## A target surface energy among films that contain zinc

Which of 15 films that contain zinc has a surface energy of 0.455 J/m², within 0.020 J/m²? The surface energy is calculated for one candidate at a time with PBEsol in the unnamed plane-wave code. The mean nearest-neighbour distance of every candidate is known from earlier calculations and listed below.

```json
[
  {"candidate": "Mg2Zn3S5(11-20)", "crystal structure": "R3m", "film": "5.8 Å", "mean nearest-neighbour distance (Å)": 2.302},
  {"candidate": "Zn4CdTe4Se(100)", "crystal structure": "Imm2", "film": "6.4 Å", "mean nearest-neighbour distance (Å)": 2.535},
  {"candidate": "Mg4ZnO5(100)", "crystal structure": "C2/m", "film": "12.9 Å", "mean nearest-neighbour distance (Å)": 1.999},
  {"candidate": "Zn4Se3S(11-20)", "crystal structure": "R3m", "film": "5.9 Å", "mean nearest-neighbour distance (Å)": 2.347},
  {"candidate": "ZnHgSe2(100)", "crystal structure": "Pna2_1", "film": "7.2 Å", "mean nearest-neighbour distance (Å)": 2.434},
  {"candidate": "Sr2ZnBiP(010)", "crystal structure": "P2_1/m", "film": "4.5 Å", "mean nearest-neighbour distance (Å)": 2.543},
  {"candidate": "ZnCdSeS(11-20)", "crystal structure": "R3m", "film": "4.0 Å", "mean nearest-neighbour distance (Å)": 2.367},
  {"candidate": "MgZn2Te3(100)", "crystal structure": "Imm2", "film": "8.7 Å", "mean nearest-neighbour distance (Å)": 2.617},
  {"candidate": "Mn2ZnO6(11-20)", "crystal structure": "P-31m", "film": "9.6 Å", "mean nearest-neighbour distance (Å)": 1.788},
  {"candidate": "Zn2CdSe3(10-10)", "crystal structure": "P6_3mc", "film": "7.1 Å", "mean nearest-neighbour distance (Å)": 2.426},
  {"candidate": "MgZn4O5(110)", "crystal structure": "I4/mmm", "film": "6.4 Å", "mean nearest-neighbour distance (Å)": 2.107},
  {"candidate": "HgZnTe2(110)", "crystal structure": "I-42d", "film": "8.9 Å", "mean nearest-neighbour distance (Å)": 2.638},
  {"candidate": "SrZnCdAs2(11-20)", "crystal structure": "P3m1", "film": "6.5 Å", "mean nearest-neighbour distance (Å)": 2.626},
  {"candidate": "TiZnTe4(100)", "crystal structure": "P2/m", "film": "11.8 Å", "mean nearest-neighbour distance (Å)": 2.724},
  {"candidate": "MgZn4SeS4(11-20)", "crystal structure": "R3m", "film": "5.8 Å", "mean nearest-neighbour distance (Å)": 2.293}
]
```

Earlier calculations on films that contain zinc show mean nearest-neighbour distances and surface energies mostly moving in opposite directions: a larger mean nearest-neighbour distance tends to come with a lower surface energy. The search relies on this.

The first candidate is ZnCdSeS(11-20), with a surface energy of 0.265 J/m². Since the value falls short of the target, we pick Mg2Zn3S5(11-20), with a smaller mean nearest-neighbour distance of 2.302 Å. Its result is 0.567 J/m². A straight line through the two latest results reaches the target at a mean nearest-neighbour distance near 2.326 Å. Zn4Se3S(11-20) has the closest mean nearest-neighbour distance of the remaining crystals, 2.347 Å, and yields 0.457 J/m². This is the crystal the search was looking for. It took three runs.